The question addressed was at what biaxial strain in the (010) plane the minimum direct gap of Na2CaSnO4 (C2/m) would be 3.92 eV, with a tolerance of 0.01 eV. It was answered by a series of HSE06@PBE calculations in GPAW 26.7.0. The atomic positions and cell shapes were taken from an earlier relaxation with PBEsol. Runs were possible only at the following settings: -1.6, -0.8, 0, +0.8 and +1.6 %.

A first calculation was carried out at -0.8 % and gave 3.85 eV.

The result fell short of the target. With only one run, the direction of change was not yet known, so a further run was made at -1.6 %, which gave 3.92 eV.

With 3.92 eV at -1.6 %, the target of 3.92 eV was met. In total, two runs were made.